**Which thickness of a film with (10-10) faces sets the ionisation energy of AlSb (wurtzite) to a given value**

The aim is the thickness of a film with (10-10) faces at which AlSb (wurtzite) has an ionisation energy of 5.942 eV (tolerance 0.020 eV). Runs were done with PBE0@PBE in GPAW. Before these calculations, all crystal structures were relaxed with PBEsol. The setting can only take the values 3.8, 7.5, 11.3 and 15 Å.

At 11.3 Å the result is 5.517 eV. The value is below target. To find the direction, a second run at 15 Å gives 5.493 eV. Reversing direction to 7.5 Å gives 5.583 eV. Continuing in the same direction to 3.8 Å gives 5.949 eV. This meets the target within the tolerance. Total: four runs.